Finding the pressure that gives FeCu6GeS8 (F-43m) a target density

For FeCu6GeS8 (F-43m), I searched for the pressure that brings the density to 5.4 g/cm³ ± 0.1 g/cm³. All runs used PBEsol in GPAW 26.7.0. Calculations can be carried out at 0, 5, 10 and 20 GPa and at no other setting.

At 0 GPa, the first result was 4.6 g/cm³. The value so far is too low. Since pressure raises the density, I moved to 10 GPa, which gave 5.0 g/cm³. A straight line through the last two runs reaches the target at about 20.0 GPa. The nearest available setting is 20 GPa, which gave 5.4 g/cm³. The result lies within the tolerance of the target, so no further runs are needed.